This problem asks for the biaxial strain in the (001) plane that brings the minimum direct gap of SiGe5N8 (I-4) to 2.10 eV, within 0.01 eV. Each run is a PBEsol calculation in VASP. Runs are possible at -0.5, 0, +0.5 and +1 %, and at no intermediate or other setting.

The search begins at 0 %, where the result is 2.14 eV.

This value is too high. Since a single run does not show in which direction to move, a second run is made at -0.5 %. It gives 2.19 eV.

A linear estimate from the last two results places the target at about +0.40 %. The closest setting available, +0.5 %, gives 2.08 eV.

The target of 2.10 eV lies between the results for 0 % and +0.5 %, which are neighbouring settings, but neither result is within the tolerance. The closer of the two is +0.5 %, with 2.08 eV. A straight line between the two results reaches the target at about +0.33 %.